## Si3Ge4Sn3 (Cm): finding the right biaxial strain in the (001) plane for a target volume per atom

Take Si3Ge4Sn3 (Cm). Which biaxial strain in the (001) plane gives it a volume per atom of 24.711 Å³, to within 0.040 Å³? We'll find out by running MACE-MPA-0 in MACE. Runs are possible at -3, -2, -1 and 0 %. That's the full list.

The first run is at 0 %, and it gives 25.517 Å³. Our value is too high. Because stretching a crystal usually gives it more volume, the next step is -1 %. It gives 25.251 Å³.

A linear estimate from the last two runs says about -3.0 %. Closest available is -3 %. It gives 24.724 Å³. That is within the tolerance. We stop here.